### Matching a required mean nearest-neighbour distance within a set of crystals that contain indium

Calculations with SevenNet-l3i5 in SevenNet 0.13.0 were run one candidate at a time to find which of 12 crystals that contain indium gives a mean nearest-neighbour distance of 2.0691 Å within 0.0200 Å.

The mean atomic mass of each candidate was already known and is listed below.

| candidate | mean atomic mass (u) |
|---|---|
| AlIn5N6 (R3) | 57 |
| Al5InN6 (R3) | 28 |
| MgGa3InCdO8 (R3m) | 42 |
| AlGa2In3N6 (Cm) | 50 |
| V2InC (P6_3/mmc) | 57 |
| In8As3P5 (Pm) | 81 |
| SrGa2In2 (Imm2) | 91 |
| NaInO (P4/mmm) | 51 |
| Al2GaIn2P5 (R3m) | 51 |
| AlInSe3 (R-3c) | 76 |
| InBiO2 (P6_3/mmc) | 89 |
| TiIn3O6 (R3) | 49 |

The choice was guided by earlier results for crystals that contain indium, among which a higher mean atomic mass mostly went with a larger mean nearest-neighbour distance. The search started with SrGa2In2, which gave 2.8887 Å. With the result too high, the search moved to a lower mean atomic mass: MgGa3InCdO8 (42 u), which gave 2.0461 Å. The last two results, joined by a straight line, indicated a mean atomic mass of roughly 43 u. The next candidate was TiIn3O6 (49 u), giving 2.0831 Å. This crystal matched the requirement, and the search ended after three runs.